### Locating a required shear modulus among crystals of three elements

Exercise: which of 9 crystals of three elements has a shear modulus of 25.31 GPa, within 3.00 GPa? The shear modulus is calculated with PET-MAD-S 1.6 in UPET 0.3.1, one candidate at a time.

Start from mean nearest-neighbour distance, known for each candidate from earlier calculations.

```
candidate                  mean nearest-neighbour distance (Å)
HgPbS2 (P4/mmm)                                          2.884
Zn3Te2S (Cm)                                             2.464
NaMgF3 (cubic perovskite)                                2.104
InAuPd2 (P-3m1)                                          2.757
Nb2W3Mo (P3m1)                                           2.766
HfZnN2 (R-3m)                                            2.208
As3Se2S (P-3m1)                                          2.722
BeSnP2 (I-42d)                                           2.280
WMoC (I-4m2)                                             2.054
```

Guide: in earlier results for crystals of three elements, the shear modulus is mostly lower where the mean nearest-neighbour distance is larger.

First, As3Se2S. Its shear modulus comes out as 21.10 GPa. The result is below the target, so we move to a smaller mean nearest-neighbour distance and take Zn3Te2S, at 2.464 Å. Result: 26.14 GPa. The search ends here: this crystal is the one sought, after two runs.